We want the biaxial strain in its plane that brings the film height of PbIF (single layer) to 6.299 Å, allowing 0.010 Å either way. Calculations with PBE in GPAW settle this. The workflow supports runs at -1.5, -0.75, 0, +0.75 and +1.5 % and at no other settings.

Our first run is at +0.75 % and gives 6.190 Å. Too low so far. Since one run gives no direction, we add a run at +1.5 % and get 6.122 Å. A linear estimate based on the last two runs gives about -0.45 %. The closest available choice is -0.75 %, which yields 6.326 Å. Since the target falls between the runs at -0.75 % and +0.75 %, the next run is at 0 %, in between. That gives 6.258 Å. This one does not resolve. The target, 6.299 Å, falls between the results for the neighbouring settings -0.75 % and 0 %, and both are outside the tolerance. -0.75 % is the closer of the two, giving 6.326 Å. A straight-line estimate places the target at about -0.45 %.